Which of 10 crystals of space group R-3m has an elastic constant C12 of 85 GPa, within 5 GPa? We calculated the elastic constant C12 with PET-OMat-S in UPET, one candidate at a time.

For each candidate, the mean nearest-neighbour distance is known from earlier calculations, as shown in the following table.

\begin{tabular}{lr}
\hline
candidate & mean nearest-neighbour distance (Å) \\
\hline
Ta2Nb3N5 & 2.201 \\
Sr2PCl & 3.065 \\
Ta2SiC & 2.322 \\
Li2ScVRh4 & 2.536 \\
ScNbC2 & 2.263 \\
MnIn2FeCu4 & 2.644 \\
Ni4CuPdSn2 & 2.552 \\
NaAgCl2 & 2.820 \\
CoAuSi4 & 2.360 \\
Mn2GaAg4Si & 2.764 \\
\hline
\end{tabular}

Earlier results for crystals of space group R-3m show that those with a larger mean nearest-neighbour distance mostly have a lower elastic constant C12. We used this to guide the choice.

For Li2ScVRh4, the first candidate, the elastic constant C12 is 104 GPa.

The result exceeds the target. Ni4CuPdSn2, with its larger mean nearest-neighbour distance of 2.552 Å, gives 127 GPa.

With Ni4CuPdSn2, the value moved away from the target. The mean nearest-neighbour distance is therefore not all that matters, and we continued the search. To lower the result, we chose NaAgCl2, whose mean nearest-neighbour distance is larger (2.820 Å). This gives 27 GPa.

A linear estimate places the target near a mean nearest-neighbour distance of 2.665 Å. The closest remaining candidate is MnIn2FeCu4, with 2.644 Å, which gives 87 GPa.

This crystal meets the target of 85 GPa, and the search ends.